The aim was to find the biaxial strain in the (001) plane at which TiWO5 (Amm2) attained a density of 5.74 g/cm³ within 0.01 g/cm³. Calculations were performed with PET-OMat-S in UPET. Only the settings -3.6, -2.4, -1.2 and 0 % were available for the calculations.

The search began at 0 %, which gave 5.50 g/cm³.

Because stretching a crystal usually lowers its density and the last result was too low, the search proceeded to -1.2 %. This run gave 5.59 g/cm³.

A straight line through the last two runs reached the target at about -3.2 %. The nearest available setting, -3.6 %, gave 5.74 g/cm³.

The result was accordingly accepted as matching the target of 5.74 g/cm³, and the search was stopped.